**A target change in volume per atom among cadmium-doped crystals**

Among 12 cadmium-doped crystals, we look for a change in volume per atom of 2.231 % with a tolerance of 0.100 %. The change in volume per atom of each candidate is calculated with r2SCAN in the unnamed code, one at a time. From earlier calculations, the distance to the site's neighbours of every candidate is already known:

| candidate | crystal structure | defect | mean distance to neighbours (Å) |
|---|---|---|---|
| MgSe | zinc blende | Cd-doped, cell of 54 atoms | 2.6491 |
| Si | diamond | Cd-doped, cell of 54 atoms | 2.5183 |
| NbAlRu2 | Heusler | Cd-doped, cell of 32 atoms | 2.7393 |
| La | fcc | Cd-doped, cell of 27 atoms | 3.6355 |
| ZnSe | zinc blende | Cd-doped, cell of 54 atoms | 2.6058 |
| ZnIn2SnAs4 | I-42m | Cd-doped, cell of 32 atoms | 2.6276 |
| Mg3Sc2Ru | P4/mmm | Cd-doped, cell of 54 atoms | 3.1208 |
| ZrAg5 | P4/mmm | Cd-doped, cell of 24 atoms | 2.9928 |
| Ag6Au7 | R-3m | Cd-doped, cell of 52 atoms | 3.2430 |
| AlGa2As2N | Pm | Cd-doped, cell of 24 atoms | 2.4974 |
| ScGaO3 | Cm | Cd-doped, cell of 30 atoms | 2.3069 |
| ZnO | rock salt | Cd-doped, cell of 32 atoms | 2.2551 |

To decide which candidate to try, we use what is known about cadmium-doped crystals. Earlier results show that those with a larger distance to the site's neighbours mostly have a smaller change in volume per atom.

Starting with Cd-doped MgSe, we obtain 0.340 %.

To raise the result, we choose a smaller distance to the site's neighbours. The candidate Cd-doped ZnO (2.2551 Å) gives 2.271 %.

This result is within the tolerance, so this is the crystal being sought.